## Which pressure gives Sc3InN4 (R-3m) the wanted volume per atom

The volume per atom of Sc3InN4 (R-3m) was to be brought to 10.575 Å³, within 0.050 Å³, by choosing the pressure. Each run used PET-OMAD-S in UPET. Runs were possible only at 0, 5, 10, 15 and 20 GPa.

A first calculation at 0 GPa returned 11.496 Å³. The value so far was too high. Since pressure lowers the volume per atom, the next run used 10 GPa, which gave 10.969 Å³.

The value approached the target without reaching it, so 15 GPa was tried next. It returned 10.747 Å³. A linear estimate from the last two runs put the target near 18.9 GPa. The run at 20 GPa, the closest setting available, gave 10.543 Å³. The tolerance was met at this point, and the search for 10.575 Å³ was complete.